### Screening of boron interstitials for a specified defect formation energy

We require a crystal, from 13 boron interstitials, whose defect formation energy is 0.81 eV (tolerance 0.10 eV). Each candidate is calculated in turn with VASP at the PBE level.

The maximum shift of a host atom of each candidate is known from earlier calculations and is listed below.

```
candidate  crystal structure                                                                      defect  max. shift of a host atom (Å)
HfTi2CN2                P3m1                                            B interstitial, cell of 25 atoms                           0.52
ScTaC2                  R-3m                                            B interstitial, cell of 29 atoms                           0.42
WMoN2                   P3m1                                            B interstitial, cell of 33 atoms                           0.23
TaNbN2                 P-3m1  B interstitial, +1.2% biaxial strain in the (0001) plane, cell of 33 atoms                           1.53
HfTiB2                P2_1/m                                            B interstitial, cell of 33 atoms                           0.41
LiPdPt6               P4/mmm                                            B interstitial, cell of 33 atoms                           0.13
Hf4CS2N                P-3m1                                            B interstitial, cell of 33 atoms                           1.36
FePt                  P4/mmm   B interstitial, +1.6% biaxial strain in the (001) plane, cell of 33 atoms                           0.14
Zr2Co21B6              Fm-3m                                            B interstitial, cell of 30 atoms                           0.05
BaPd2As2              I4/mmm                                            B interstitial, cell of 26 atoms                           0.51
Na5CoSO2              P4/mmm                                            B interstitial, cell of 37 atoms                           1.54
PtSb               NiAs type                                            B interstitial, cell of 33 atoms                           1.15
Ni                    I4/mmm   B interstitial, +1.5% biaxial strain in the (001) plane, cell of 28 atoms                           0.14
```

The selection draws on earlier results for boron interstitials, in which a larger maximum shift of a host atom has mostly been accompanied by a higher defect formation energy.

1. The B interstitial in Ni was calculated first and gives 0.15 eV.
2. Next comes the B interstitial in HfTiB2, chosen for its larger maximum shift of a host atom of 0.41 Å because the last result was too low, and it yields 0.84 eV.

That matches the target of 0.81 eV, so this is the crystal being looked for.